Among 14 crystals that contain hafnium, I looked for one with a bulk modulus of 200.80 GPa, within 4.00 GPa, calculating the bulk modulus with PET-OMat-S in UPET 0.3.1 for one candidate at a time.

Earlier calculations provide the volume per atom for all of the candidates, which I list here.

```json
[
  {"candidate": "HfTaNbC3", "structure": "I4mm", "volume per atom (Å³)": 11.7},
  {"candidate": "HfVCo4Si4", "structure": "Cmmm", "volume per atom (Å³)": 12.9},
  {"candidate": "HfCr2AlN4", "structure": "P2/m", "volume per atom (Å³)": 9.5},
  {"candidate": "ZrHf3N4", "structure": "Cmmm", "volume per atom (Å³)": 11.8},
  {"candidate": "HfTaSiGe", "structure": "P2_1/m", "volume per atom (Å³)": 16.9},
  {"candidate": "Zr3Hf2TiC2N4", "structure": "Amm2", "volume per atom (Å³)": 11.9},
  {"candidate": "Hf3Ti3N4", "structure": "R32", "volume per atom (Å³)": 12.7},
  {"candidate": "Hf2CN", "structure": "P4/mmm", "volume per atom (Å³)": 12.1},
  {"candidate": "Hf2Ti3C2N3", "structure": "R3m", "volume per atom (Å³)": 10.8},
  {"candidate": "HfTi2N3", "structure": "I4/mmm", "volume per atom (Å³)": 10.4},
  {"candidate": "HfN", "structure": "rock salt", "volume per atom (Å³)": 11.6},
  {"candidate": "HfTiGa4", "structure": "Pmmm", "volume per atom (Å³)": 17.1},
  {"candidate": "Zr3HfO8", "structure": "Immm", "volume per atom (Å³)": 13.0},
  {"candidate": "ZrHf2MoO8", "structure": "P2", "volume per atom (Å³)": 14.1}
]
```

Earlier results for crystals that contain hafnium show that those with a larger volume per atom mostly have a lower bulk modulus. I used this to guide the choice of candidates.

For Hf2CN, the first candidate, the result was 247.74 GPa. As the value was too high, I moved to ZrHf2MoO8, whose volume per atom of 14.1 Å³ is larger. It gave 166.33 GPa. Joining the last two results by a straight line suggests a volume per atom of about 13.3 Å³. I took Zr3HfO8 (13.0 Å³), the nearest of those left, and obtained 199.28 GPa. This is the crystal sought. The search took three runs in total.